## Which strain along [1-100] under uniaxial stress gives Al2O3 (R-3c) the volume per atom I wanted

I searched for the strain along [1-100] under uniaxial stress at which the volume per atom of Al2O3 (R-3c) comes to 8.50 Å³, with a tolerance of 0.01 Å³, running HISS in the unnamed plane-wave code. For this I'm restricted to runs at -1.5, 0, +1.5 and +3 %.

First I tried 0 %. That gives 8.36 Å³. The result so far is too low, and stretching a crystal usually gives it more volume. That points to +3 %, and the run there gave 8.50 Å³. That falls inside the tolerance, and the search took two runs in total.